A crystal with a chosen minimum direct gap among crystals that contain magnesium

I looked for a crystal with a minimum direct gap of 4.355 eV, within 0.100 eV, among 12 crystals that contain magnesium, working through them one at a time with HSE06@PBE in GPAW. Before these calculations, the structures were relaxed with r2SCAN. I started from the known mean atomic mass of each candidate, listed in the table below.

```
candidate              mean atomic mass (u)
MgZn4O5 (C2/m)                        36.58
MgZn2Hg2S5 (Imm2)                     71.65
MgZnSe2 (P3m1)                        61.91
BaMg3Nb2Al2O12 (I4mm)                 32.10
MgCdHg2S4 (Pmm2)                      83.27
MgGe3O7 (C2)                          32.20
MgS (wurtzite)                        28.18
Mg3Zn2Cd3O8 (Pmm2)                    41.81
MgGeO3 (R-3c)                         28.99
MgHfCdGeO6 (R3)                       48.38
Mg3Zn2CdS6 (Pm)                       42.37
CaMg2CdSe4 (Cm)                       64.62
```

Since earlier results for crystals that contain magnesium show that a higher mean atomic mass mostly comes with a smaller minimum direct gap, I let this guide the choice.

1. To begin with I took MgZn4O5, which gave 3.629 eV.
2. The value fell short, so I went on to MgS, whose mean atomic mass of 28.18 u is lower. It came out at 4.491 eV.
3. A linear estimate from the last two results gives a mean atomic mass of roughly 29.51 u, so I took MgGeO3, the nearest of those left at 28.99 u, and got 4.354 eV.

That matches 4.355 eV, so this crystal is the one the search was after.